For 12 crystals of space group P4mm, the maximum zone-centre phonon frequency without LO shift is computed candidate by candidate with MACE-MPA-0 in MACE until one reaches 365.9 cm⁻¹ within 20.0 cm⁻¹. The mean nearest-neighbour distance of the candidates, known from previous calculations, is listed below.

```
candidate    mean nearest-neighbour distance (Å)
Ba2TiSnO6                                 2.1592
YSc4InN6                                  2.2428
Fe2Ni3Pt3                                 2.5679
NiRuSiGe                                  2.4956
FeCo3Ni3Pt                                2.5176
CoCu2Mo                                   2.5624
MnNi3Pt3Ru                                2.5961
MnFeNi3Pt3                                2.5910
Cu2AgPt                                   2.6094
Hf2Pt3Rh3B2                               2.2291
LaB5P                                     1.8795
AlCdCoRu                                  2.5792
```

Earlier results for crystals of space group P4mm show that a larger mean nearest-neighbour distance mostly accompanies a lower maximum zone-centre phonon frequency without LO shift. This trend guides the choice of candidates.

The first calculation, for Ba2TiSnO6, yields 681.9 cm⁻¹.

Since the result is too high, the next candidate has a larger mean nearest-neighbour distance. NiRuSiGe, with 2.4956 Å, gives 304.4 cm⁻¹.

The value falls short of the target. YSc4InN6, whose mean nearest-neighbour distance is smaller at 2.2428 Å, is calculated next. It gives 601.0 cm⁻¹.

We find no crystal that meets the criterion. The expected mean nearest-neighbour distance lies between 2.2428 Å and 2.4956 Å, as inferred from the computed values and the rule used to select candidates. None of the candidates not yet computed has a mean nearest-neighbour distance in that range. The closest computed value, 304.4 cm⁻¹, belongs to NiRuSiGe.